Searching selenium-doped crystals for a target change in volume per atom

Which of these 13 selenium-doped crystals reaches a change in volume per atom of −1.02 %, to within 0.20 %? To find out, we run r2SCAN+rVV10 calculations in the unnamed plane-wave code, one crystal after another. From earlier calculations, the distance to the site's neighbours of every candidate is already known:

```json
[
  {"candidate": "Bi4Te3", "crystal structure": "R-3m", "defect": "Se-doped, cell of 28 atoms", "mean distance to neighbours (Å)": 2.9029},
  {"candidate": "In3Sb2As", "crystal structure": "Imm2", "defect": "Se-doped, cell of 30 atoms", "mean distance to neighbours (Å)": 2.7739},
  {"candidate": "Cu2SiS3", "crystal structure": "Cmc2_1", "defect": "Se-doped, cell of 36 atoms", "mean distance to neighbours (Å)": 2.3527},
  {"candidate": "WMoTe4", "crystal structure": "P-6m2", "defect": "Se-doped, cell of 24 atoms", "mean distance to neighbours (Å)": 2.5478},
  {"candidate": "LiNbO2", "crystal structure": "P6_3/mmc", "defect": "Se-doped, cell of 32 atoms", "mean distance to neighbours (Å)": 2.3765},
  {"candidate": "InCuO2", "crystal structure": "R-3m", "defect": "Se-doped, cell of 28 atoms", "mean distance to neighbours (Å)": 2.1017},
  {"candidate": "WS2", "crystal structure": "P6_3/mmc", "defect": "Se-doped, cell of 24 atoms", "mean distance to neighbours (Å)": 2.5248},
  {"candidate": "SiN2", "crystal structure": "Pa-3", "defect": "Se-doped, cell of 48 atoms", "mean distance to neighbours (Å)": 2.0669},
  {"candidate": "Y3BiO3", "crystal structure": "C2/m", "defect": "Se-doped, cell of 28 atoms", "mean distance to neighbours (Å)": 2.7446},
  {"candidate": "InAs", "crystal structure": "zinc blende", "defect": "Se-doped, cell of 32 atoms", "mean distance to neighbours (Å)": 2.6798},
  {"candidate": "Sb2S3", "crystal structure": "Pnma", "defect": "Se-doped, cell of 40 atoms", "mean distance to neighbours (Å)": 2.8012},
  {"candidate": "Sc2O3", "crystal structure": "C2/m", "defect": "Se-doped, cell of 45 atoms", "mean distance to neighbours (Å)": 2.5074},
  {"candidate": "BiFeO3", "crystal structure": "R3c", "defect": "Se-doped, cell of 40 atoms", "mean distance to neighbours (Å)": 2.0983}
]
```

For selenium-doped crystals, earlier calculations suggest that as distance to the site's neighbours rises, change in volume per atom tends to fall. The choice of the next candidate follows this trend. First up is Se-doped InCuO2. The calculation gives a change in volume per atom of 4.77 %. We need to come down, so we try Se-doped Sb2S3, whose distance to the site's neighbours of 2.8012 Å is larger. The calculation gives −0.32 %. Going by a straight line through the last two points, the target should sit at a distance to the site's neighbours of about 2.8974 Å. The best match still available is Se-doped Bi4Te3, with 2.9029 Å. Its result is −0.97 %. Since the value is within the tolerance, this is the crystal the search was meant to find.